Which of 12 crystals that contain lutetium has a mean nearest-neighbour distance of 2.8944 Å, within 0.0500 Å? We calculate the mean nearest-neighbour distance for one candidate at a time with MS2 in GPAW 26.7.0. As a guide, here is the known mean atomic mass of every candidate.

```
candidate,structure,mean atomic mass (u)
LuAgO2,R-3m,78.7
LuNi2B2C,I4/mmm,54.3
LuAuGe,P6_3mc,148.2
LuNi2Sn,Heusler,102.8
LuNiSb,half-Heusler,118.5
LuBO3,R-3c,46.8
LuBe2N2Cl,P-6m2,42.7
LuAu,CsCl type,186.0
LuIr,CsCl type,183.6
LiLuO2,I4_1/amd,53.5
LuBi,rock salt,192.0
LuN,rock salt,94.5
```

Earlier results on crystals that contain lutetium show mean atomic mass and mean nearest-neighbour distance rising together in most cases. So a higher mean atomic mass points to a larger mean nearest-neighbour distance.

The first candidate is LuBO3. Its mean nearest-neighbour distance comes out as 1.5492 Å. That is too low. So we take a crystal with a higher mean atomic mass: LuBi, at 192.0 u. It gives 3.0608 Å. A straight line through the last two results puts the target at a mean atomic mass of about 176.0 u. The closest remaining candidate is LuIr, at 183.6 u. It gives 2.8641 Å. This is the crystal we looked for.